# Cu2ZnSnSe4 (I-4): the pressure for a given lattice parameter a

This search looks for the pressure that gives Cu2ZnSnSe4 (I-4) a lattice parameter a of 5.7487 Å ± 0.0060 Å. The runs are made with PBE in CP2K 2026.2. Results can be obtained at 0, 0.5, 1 and 2 GPa only.

At 0 GPa, the first calculation gives 5.8012 Å. So far the value is too high. It is known that pressure usually shortens the lattice parameters. This points to 0.5 GPa as the next setting. The result is 5.7836 Å.

The result is still short of the target, though it moved the right way. The next run, at 1 GPa, gives 5.7668 Å. A straight line through the last two runs reaches the target near 1.54 GPa. The nearest available setting is 2 GPa, which gives 5.7354 Å. The results for 1 GPa and 2 GPa lie on either side of 5.7487 Å. These are neighbouring settings. Neither falls within the tolerance. The closer result comes from 2 GPa: 5.7354 Å. A straight line between them would reach 5.7487 Å near 1.58 GPa.